Calculations with PBEsol, performed in Quantum ESPRESSO, are used to find the pressure at which ScInSi2O7 (C2) has a lattice parameter a of 6.47 Å, allowing a deviation of 0.01 Å. Calculations are available only at the settings 0, 3, 6 and 12 GPa.

Starting at 0 GPa, the calculation produces 6.56 Å. The value so far is too high. Since pressure usually shortens the lattice parameters, the next run used 6 GPa, which gave 6.51 Å. From the last two runs, a linear estimate puts the target at roughly 10.8 GPa. At 12 GPa, the nearest setting available, the result is 6.47 Å. Since this value is within the tolerance of the target value, no further runs are needed.